Finding the pressure that gives Ru (hcp) a chosen c-axis product of resistivity and mean free path

Our goal is a c-axis product of resistivity and mean free path of 3.81 ×10⁻¹⁶ Ω m² for Ru (hcp), within 0.01 ×10⁻¹⁶ Ω m², and the setting we can change is the pressure. We find it by running PBE calculations in Quantum ESPRESSO. Before we look for an answer, keep in mind that calculations can only be run at a fixed set of settings, namely 0, 4, 8 and 16 GPa.

We begin at 0 GPa. This first run gives 3.84 ×10⁻¹⁶ Ω m². With 4 GPa, the next run gives 3.81 ×10⁻¹⁶ Ω m². We chose this setting because the first run, made at one end of the range, gave a value that was too high, which leaves only the settings on one side. This is within the tolerance, so we stop. In total the search needed two runs.